To find which of 10 crystals of three elements reaches a Debye temperature of 322.18 K to within 10.00 K, candidates were calculated in turn using PET-OMat-S as implemented in UPET. The mean atomic mass of each candidate is already known and is listed in the following table.

| candidate | mean atomic mass (u) |
|---|---|
| Fe5Co3Ni2 (P4/mmm) | 57.34 |
| GaAlSb2 (P2/m) | 85.06 |
| Ga3In4As7 (R3m) | 85.21 |
| Pb7TeSe6 (C2/m) | 146.56 |
| ScInN2 (P2/m) | 46.95 |
| ZrHf3O8 (C222) | 62.89 |
| Fe2TeSe3 (Pm) | 79.37 |
| TiCu2W (P4/mmm) | 89.70 |
| Lu3AsSe3 (R3m) | 119.53 |
| MnFe2Ni9 (Cmmm) | 57.91 |

Among crystals of three elements, a higher mean atomic mass has in earlier results mostly gone with a lower Debye temperature, which served as a guide in choosing the next candidate.

The search begins with Pb7TeSe6, which gives 176.56 K.

Since the value falls short of the target, the next candidate is Lu3AsSe3, whose mean atomic mass is lower at 119.53 u. Its result is 206.42 K.

As the value is below the target, TiCu2W is chosen next for its lower mean atomic mass of 89.70 u, and it gives 325.97 K.

This crystal is therefore the one that was sought, and the search ended there.